The question for SiGe (zinc blende) is which strain along [111] under uniaxial stress puts its mean nearest-neighbour distance at 2.374 Å, allowing 0.002 Å either way. We find out with Tersoff calculations in LAMMPS. Only the settings -2, -1, 0, +1 and +2 % were available for the calculations.

Our first run is at 0 %, and it comes out at 2.400 Å.

The value so far is too high. Since stretching a crystal usually moves its atoms apart, the next setting should lie on the side that corrects this, so we try -2 %, which gives 2.374 Å. That is close enough to the target of 2.374 Å, and the search stops after two runs.